From 10 crystals of space group I4/mmm that contain lead, a crystal with a density of 10.2 g/cm³, within 0.2 g/cm³, is to be found. Candidates are calculated singly with PET-MAD-S 1.6 in UPET 0.3.1.

Known values of the mean atomic mass for all candidates are as follows.

| candidate | mean atomic mass (u) |
|---|---|
| Pb4As | 180.7 |
| Pb8Te4SeS3 | 146.4 |
| Pb4P | 172.0 |
| MgPb2TeSe2 | 120.7 |
| Sn4PbTe5 | 132.0 |
| GaPb4 | 179.7 |
| Ba2PbO4 | 78.0 |
| Sn4PbS5 | 84.2 |
| Sn4PbSe5 | 107.7 |
| Mg4PbS5 | 46.5 |

Earlier results for crystals of space group I4/mmm that contain lead show that those with a higher mean atomic mass mostly have a higher density. This is used to guide the choice of candidates. Mg4PbS5 is calculated first, giving 3.9 g/cm³. Too low. A higher mean atomic mass is chosen next, that of Pb4As (180.7 u), which yields 10.1 g/cm³. The crystal sought is thus identified after two runs.